The aim was to find, among 9 crystals of space group Pmn2_1 that contain silicon, one whose lattice parameter c is 5.320 Å to within 0.060 Å, calculating candidates one after another with LDA in Quantum ESPRESSO.

For each candidate the mean atomic mass was known beforehand, as the table shows.

```
candidate,mean atomic mass (u)
LaTiSi2,61
Pt2SiGe,123
NiPdSi2,55
SiGeO4,27
SiPbO4,50
HfTi3Si4,54
ZrVSi2,50
Ni4SiGe3,60
PdPtSi2,89
```

Among crystals of space group Pmn2_1 that contain silicon, a higher mean atomic mass has mostly gone with a larger lattice parameter c in earlier results, and this guides which candidate to try.

For HfTi3Si4, the first candidate, the lattice parameter c is 4.994 Å. This is too low, so we turned to a crystal with a higher mean atomic mass: LaTiSi2, whose mean atomic mass is 61 u, gives 5.287 Å. That is close enough to the target, 5.320 Å, and the search ends with this crystal after two runs.